### Finding the biaxial strain in the (10-10) plane that gives CdHgTeS (R3m) a chosen mean nearest-neighbour distance

Using Stillinger-Weber in LAMMPS 22 Jul 2025, we look for the biaxial strain in the (10-10) plane that brings the mean nearest-neighbour distance of CdHgTeS (R3m) to 2.6117 Å, within 0.0010 Å. The runs can only be made at the following settings: -1.5, -0.75, 0, +0.75 and +1.5 %.

A first calculation at 0 % yields 2.6015 Å.

To correct a value that is too low, we use the fact that stretching a crystal usually moves its atoms apart. This leads to +1.5 %, and the run gives 2.6121 Å.

That is close enough to 2.6117 Å, and no further runs are needed.

An interpolation between the runs places the exact value of 2.6117 Å near +1.443 %.